### Search among crystals that contain chlorine for a target band gap

A band gap of 2.135 eV, within 0.200 eV, is the target of this search among 12 crystals that contain chlorine. For each candidate, the band gap is obtained from a separate PBEsol calculation in VASP 6.6.1. Below, each candidate is listed with its formation energy from earlier calculations.

| candidate | structure | formation energy (eV/atom) |
|---|---|---|
| TiCl2 | fluorite | -1.2472 |
| CaPCl | I4mm | -0.8454 |
| BaCaCl2F2 | R3m | -3.1021 |
| Rb2OsBr3Cl3 | Fmm2 | -1.1356 |
| Cs2CdSnBr5Cl | Amm2 | -1.3838 |
| CsAgCl2 | Cmcm | -1.2481 |
| Pt2Sb2PCl | P2_1 | -0.4127 |
| RbHf2PCl6 | P4/mmm | -0.9605 |
| Cs4MnAs2Cl12 | R-3m | -1.4243 |
| Ca2NCl | P-3m1 | -1.6104 |
| Fe2NClF2 | Pmmm | -0.9167 |
| K3Ca2Cl7 | I4/mmm | -2.1952 |

The choice of candidates is guided by earlier results for crystals that contain chlorine, in which a higher formation energy mostly goes with a smaller band gap.

As the first candidate, BaCaCl2F2 is calculated, and its band gap comes out as 5.612 eV.

The last result exceeds the target. A candidate with a higher formation energy is therefore calculated: Ca2NCl (-1.6104 eV/atom), which yields 2.090 eV.

The target is thereby met within the tolerance, and this crystal is taken as the one looked for.